# Among crystals of two elements: finding a crystal with a given shear modulus

The question was which of 14 crystals of two elements had a shear modulus of 12 GPa, within 3 GPa. We calculated the shear modulus one candidate at a time, with SevenNet-l3i5 in SevenNet 0.13.0. Earlier calculations gave the volume per atom of each candidate. The table lists them.

```
candidate    structure  volume per atom (Å³)
Co3Cu5            P2/m                  11.4
AlAs       zinc blende                  23.6
CoRh              Imma                  12.5
NiMo              P2/m                  13.3
SiSn         NiAs type                  23.1
SnS2             Fd-3m                  24.4
Sn3N4            I-43d                  15.7
Zr3P4            I-43d                  17.6
MoN            WC type                  10.3
ZrO2              C2/m                  15.4
PtW               Pmma                  15.6
InNi3           I4/mmm                  13.0
TiRh7            Fm-3m                  14.3
CdTe          wurtzite                  36.4
```

For crystals of two elements, earlier data linked volume per atom and shear modulus. A larger volume per atom mostly came with a lower shear modulus. That guided which candidate we tried.

We started with CoRh. It gave 86 GPa.

This was too high. We picked CdTe, with a larger volume per atom of 36.4 Å³. The result was 11 GPa.

That result lay within the tolerance. This was the crystal looked for, found after two runs.